The aim here is to find the strain along [110] under uniaxial stress at which Ge (diamond) attains a volume per atom of 22.87 Å³, to within 0.01 Å³. The answer comes from calculations with PBEsol, run in GPAW 26.7.0. Calculations are available only at the following settings: -1, -0.5, 0, +0.5 and +1 %.

Starting at +1 % gives a value of 23.13 Å³.

It is well established that stretching a crystal usually gives it more volume. As the current result was too high, the setting +0.5 % was the sensible next choice, and it returned 23.07 Å³.

The two latest results, joined by a straight line, suggest about -1.17 %. At -1 %, the closest available value, the calculation gives 22.87 Å³.

With this result inside the tolerance, the search is complete after three runs.